Tuning the density of WMoSe3S (P3m1) by strain along [11-20] under uniaxial stress

The question here is which strain along [11-20] under uniaxial stress gives WMoSe3S (P3m1) a density of 7.887 g/cm³, within 0.008 g/cm³. We calculate the density with PBE+D3(BJ), using VASP. Only the settings -1, 0, +1 and +2 % are open to us for calculations.

We begin with a run at -1 %, which gives 7.986 g/cm³.
So far the result is too high. We know that stretching a crystal usually lowers its density. This points to +1 %, which yields 7.882 g/cm³.
With 7.882 g/cm³ at +1 %, the search reaches its target. It needs two runs.
Interpolation between the runs places the exact value of 7.887 g/cm³ at about +0.90 %.